The question is which of 11 crystals of space group Cm has a Young's modulus of 183.7 GPa, within 6.0 GPa. The Young's modulus was calculated for one candidate at a time, with MACE-MPA-0+D3(BJ) in MACE.

The table below gives the volume per atom of the candidates, taken from earlier calculations.

```
candidate,volume per atom (Å³)
ZrTiPb2O6,13.991
Bi5SbTe8S,32.629
In6SbAs4P,29.041
Hg5Te3Se2,33.059
ZrHfSN2,13.873
GaIn4Sb2As3,29.739
GdAlGa2O6,12.315
YAl2Ga4InN8,12.294
W2MoSe2S4,18.472
Al6Sb5P,27.120
Si7SnC8,10.955
```

Among crystals of space group Cm, a larger volume per atom has generally gone together with a lower Young's modulus in earlier results. The selection here is guided accordingly. The calculation for Al6Sb5P, the first candidate, gives 71.4 GPa. The value is too low. Moving to a smaller volume per atom, the next candidate was ZrTiPb2O6, with 13.991 Å³, and it gave 91.0 GPa. Too low, so Si7SnC8 was next, as its volume per atom of 10.955 Å³ is smaller. The result was 349.6 GPa. A linear estimate from the last two points places the target near a volume per atom of 12.903 Å³. The closest remaining candidate is GdAlGa2O6, at 12.315 Å³, which yielded 158.3 GPa. A linear estimate from the last two results points to a volume per atom near 12.134 Å³. The closest remaining candidate is YAl2Ga4InN8, at 12.294 Å³, which gives 186.0 GPa. This is the crystal in question, and the search ends after five runs.